At which pressure does the lattice parameter c of MoSi2 (I4/mmm) reach 7.83 Å, within 0.01 Å? I ran PBE calculations in CP2K to find out. The settings we could run are 0, 3, 6 and 12 GPa. Nothing in between was computed.

Starting at 0 GPa gives 7.87 Å. The value so far is too high. Since pressure usually shortens the lattice parameters, the next run goes to 6 GPa, which gives 7.81 Å.

A linear estimate gives about 4.0 GPa. The closest available setting is 3 GPa, with 7.84 Å. That is within the tolerance, so the search stops here.

For reference, these are all the runs from this search, in the order they were carried out.

| pressure (GPa) | c (Å) |
|---|---|
| 0 | 7.87 |
| 6 | 7.81 |
| 3 | 7.84 |